Screening crystals that contain gallium for a chosen transverse speed of sound

Among 13 crystals that contain gallium, I searched for one with a transverse speed of sound within 0.100 km/s of 5.152 km/s, calculating the candidates one at a time with PBE in the unnamed plane-wave code.

The table below lists the volume per atom of each candidate, taken from earlier calculations.

```
candidate       structure  volume per atom (Å³)
Ga4Bi3Sb             I4mm                27.184
Sc4AlGaN6            C2/m                10.687
GaPO4                 I-4                15.594
GaInAsN        I2_12_12_1                19.413
Sc8Al2GaInN12         P-1                10.982
Al5GaAs3P3           P31m                22.162
SrAl2GaSi           P-3m1                23.544
Ga4Te5S                P1                31.664
Al5GaAs6             P31m                23.527
GaIn4As5            I-4m2                28.385
Al2Ga2SbAs3            Pm                25.108
ZnGaCu2            P4/mmm                13.396
AlGa4Sb5            I-4m2                30.042
```

I relied on a trend seen in earlier results for crystals that contain gallium: where the volume per atom is larger, the transverse speed of sound mostly falls.

I started with AlGa4Sb5, which gives 2.390 km/s.

That is too low, so I turned next to a crystal with a smaller volume per atom: ZnGaCu2, whose volume per atom is 13.396 Å³. It gives 1.804 km/s.

Against the rule of thumb, ZnGaCu2 took the result further from the target. The volume per atom alone does not decide the outcome, and the search goes on. Since the result is too low, the next candidate has a smaller volume per atom. I chose Sc4AlGaN6 (10.687 Å³), which gives 5.190 km/s.

I therefore take this crystal as the answer to the search, after three runs in total.